This section shows how to search a set of 10 sheets that contain molybdenum for a minimum direct gap of 1.59 eV, within 0.02 eV. The minimum direct gap of each candidate is calculated in turn with LDA in SIESTA.

We start from earlier calculations, which provide the mean nearest-neighbour distance of each candidate. The following table summarizes them.

```
candidate,form,mean nearest-neighbour distance (Å)
W2MoSe6,single layer,2.532
WMoS4,3 layers,2.390
MoTe2,single layer,2.716
MoTeS,single layer,2.510
WMoSe4,3 layers,2.529
MoSe2,"parallel, Se over Se",2.527
MoS2,5 layers,2.389
W2MoSe3S3,single layer,2.432
W2MoTe6,single layer,2.717
WMoSe2S2,3 layers,2.432
```

To choose among the candidates, we can draw on earlier results for sheets that contain molybdenum. In these, crystals with a larger mean nearest-neighbour distance mostly have a smaller minimum direct gap.

A first calculation is made for MoTe2. The result is 1.17 eV.

We are below the target, so we look for a smaller mean nearest-neighbour distance. The choice falls on MoTeS, with 2.510 Å, which gives 1.54 eV.

This is too low, so we next choose a crystal with a smaller mean nearest-neighbour distance: WMoSe2S2, whose mean nearest-neighbour distance is 2.432 Å. It gives 1.44 eV.

The value for WMoSe2S2 lies further from the target than before, so the mean nearest-neighbour distance cannot be the only consideration. We nevertheless continue with the search. We are below the target, so we look for a smaller mean nearest-neighbour distance. The choice falls on MoS2, with 2.389 Å, which gives 1.78 eV.

The result exceeds the target. Following the rule of thumb, we move to a larger mean nearest-neighbour distance and calculate WMoS4, whose mean nearest-neighbour distance is 2.390 Å. The result is 1.58 eV.

This crystal therefore meets the target of 1.59 eV, and the search is complete. It took five runs.